**The density of WO3 (P4/ncc) as a function of biaxial strain in the (100) plane**

For WO3 (P4/ncc), the biaxial strain in the (100) plane is sought at which the density equals 7.05 g/cm³ to within 0.04 g/cm³. The calculations employ PBE and were run in VASP. The available settings are limited to -3, -1.5, 0, +1.5 and +3 %, and calculations at intermediate values are not possible.

The initial run was made at 0 % and produced 6.77 g/cm³. Because stretching a crystal usually lowers its density, a value that is too low indicates which side of the range to pursue. The run at −3 % was chosen on that basis and yields 7.15 g/cm³. Since the target falls between the values obtained at −3 % and 0 %, an intermediate setting, −1.5 %, was chosen next. The result was 6.97 g/cm³. Although the target of 7.05 g/cm³ lies between the results of the neighbouring settings −3 % and −1.5 %, neither result is within the tolerance, and the search concludes here. The closest is −1.5 %, with 6.97 g/cm³. A linear estimate between the two results puts the target near −2.2 %.